The aim was to find the biaxial strain in the (0001) plane at which the mean nearest-neighbour distance of Ga4SeS3 (P3m1) reached 2.3509 Å, within 0.0010 Å. Calculations with PBE+D3(BJ) in VASP were used. Runs were possible only at -2.4, -1.6, -0.8 and 0 %.

At 0 %, the first run gave 2.3751 Å. It is known that stretching a crystal usually moves its atoms apart. Because the current value was too high, −0.8 % was chosen next. It gave 2.3669 Å. A straight line through the last two runs reached the target at about −2.36 %. The nearest available setting, −2.4 %, gave 2.3509 Å. This was close enough to 2.3509 Å to end the search. In total it took three runs.